Which of these 12 crystals of space group I4/mmm has a minimum direct gap of 0.4 eV, within 0.1 eV? The minimum direct gap is calculated with r2SCAN in GPAW 26.7.0, one candidate at a time. The mean nearest-neighbour distance of each candidate comes from earlier calculations and is collected in the following table.

\begin{tabular}{lr}
\hline
candidate & mean nearest-neighbour distance (Å) \\
\hline
SrO2 & 1.8599 \\
SnPb2Se3 & 3.0296 \\
Ca4CI4 & 2.9452 \\
Li2GeN2 & 1.8554 \\
K2HgO2 & 2.2424 \\
Cs2HgO2 & 2.3531 \\
BaCu2Se2 & 2.6852 \\
K2PdH4 & 1.9783 \\
RbAgO & 2.3105 \\
Lu2MgO4 & 2.0010 \\
BaCu2S2 & 2.5765 \\
Sb2SeO2 & 2.4368 \\
\hline
\end{tabular}

In earlier results for crystals of space group I4/mmm, the ones with a larger mean nearest-neighbour distance mostly had a smaller minimum direct gap. This serves as a guide for the search. The first candidate is BaCu2Se2, and its minimum direct gap comes out as 0.6 eV. Since the result is above the target, a crystal with a larger mean nearest-neighbour distance comes next. Ca4CI4, at 2.9452 Å, gives 0.4 eV. So this is the crystal in question, and the search stops after two runs.